In this exercise we look for the strain along [1-100] under uniaxial stress at which Ga2In6Se5S3 (P3m1) has a mean nearest-neighbour distance of 2.5660 Å, within 0.0020 Å. The calculations are done with PBE+D3(BJ) in VASP 6.6.1. Only the settings -3, -1.5, 0, +1.5 and +3 % are open to calculation, so the search proceeds over this list alone.

At 0 %, the starting point, the result is 2.5693 Å. So far the value is too high. Since stretching a crystal usually moves its atoms apart, the next setting should lie on the side that corrects this, and we therefore try -3 %, which gives 2.5507 Å. The target therefore lies between the results at -3 % and 0 %, so the next run is at -1.5 %, which lies between them. It gives 2.5602 Å. The settings -1.5 % and 0 % are neighbours among those available, and the target of 2.5660 Å lies between their results, yet neither result falls within the tolerance. The closer of the two is 0 %, with 2.5693 Å. A straight line drawn between the two results would reach the target at about -0.5 %.